The biaxial strain in the (0001) plane giving a volume per atom of 18.89 Å³ ± 0.06 Å³ for KCu4As2 (R-3m) is sought. Runs are made with PBE in VASP. Only the settings -1.5, 0, +1.5 and +3 % are available for calculation.

The first run is made at 0 %. Result: 18.53 Å³. Result so far: too low. It is known that stretching a crystal usually gives it more volume. Accordingly, +3 % was run next and gave 19.35 Å³. A straight line through the last two runs reaches the target at about +1.3 %. The nearest available setting, +1.5 %, gives 18.93 Å³. The value is within the tolerance, and the search was stopped here, after three runs.